Goal: the biaxial strain in the (0001) plane where AlAgSeS (R3m)'s volume per atom comes to 23.8 Å³, within 0.1 Å³. Calculations are done with PBE in the unnamed code. The choice of setting is limited to -3, -1.5, 0, +1.5 and +3 %.

First run: 0 %. Result: 24.2 Å³. So far the value is too high. Since stretching a crystal usually gives it more volume, we move to -1.5 %. The result is 23.8 Å³. This is within the tolerance. The search ends.